# Finding the biaxial strain in the (0001) plane at which Zn3HgS4 (P3m1) reaches a given density

The task is to determine at which biaxial strain in the (0001) plane the density of Zn3HgS4 (P3m1) comes to 4.911 g/cm³ within 0.010 g/cm³. Each run is a PBE calculation in VASP. In this exercise the calculations can be carried out only at the settings -1.5, -0.75, 0, +0.75 and +1.5 %, so the answer must be chosen from among these values.

A first calculation at 0 % yields 5.009 g/cm³. At this stage the value is too high. It is known that stretching a crystal usually lowers its density, and so the setting +0.75 % should bring the value closer to the target. The run gives 4.958 g/cm³. A straight line through the last two runs reaches the target at about +1.44 %. The nearest available setting is +1.5 %, and it gives 4.908 g/cm³. This is within the tolerance of the target, so the search ends here.

The following table brings the runs together in the order in which they were made, so the steps of the exercise can be followed at a glance.

| strain (%) | density (g/cm³) |
|---|---|
| 0 | 5.009 |
| 0.75 | 4.958 |
| 1.5 | 4.908 |